### Finding the pressure that gives YNbO4 (Cmmm) a chosen lattice parameter b

The question here is at which pressure the lattice parameter b of YNbO4 (Cmmm) reaches 7.198 Å, to within 0.005 Å. We answer it with MACE-MPA-0 calculations in MACE. The runs are restricted to 0, 1.5, 3 and 4.5 GPa. No other settings can be used.

A first calculation at 0 GPa yields 7.235 Å. So far the result is too high, and we know that pressure usually shortens the lattice parameters. That points to 3 GPa as the next setting. It gives 7.163 Å. A straight line through the last two runs reaches the target at about 1.5 GPa. The nearest available setting is 1.5 GPa, which gives 7.198 Å. That is within the tolerance, and the search is complete.